## Share of In replaced by Ga as a control of the density in InSe (P-6m2)

The aim is the share of In replaced by Ga that brings the density of InSe (P-6m2) to 5.40 g/cm³ within 0.01 g/cm³. The calculations use SevenNet-l3i5+D3(BJ) in SevenNet 0.13.0. Calculations are available only at 0, 12.5, 50, 87.5 and 100 %.

The first run, at 12.5 %, gives 5.37 g/cm³.

A single run leaves the direction open, and the value is below the target. We therefore calculate at 50 % as well and obtain 5.25 g/cm³.

A straight line through the two most recent points meets the target near 3 %. The run at 0 %, the nearest possible setting, yields 5.40 g/cm³.

The result meets the target of 5.40 g/cm³ within the tolerance, ending the search after three runs.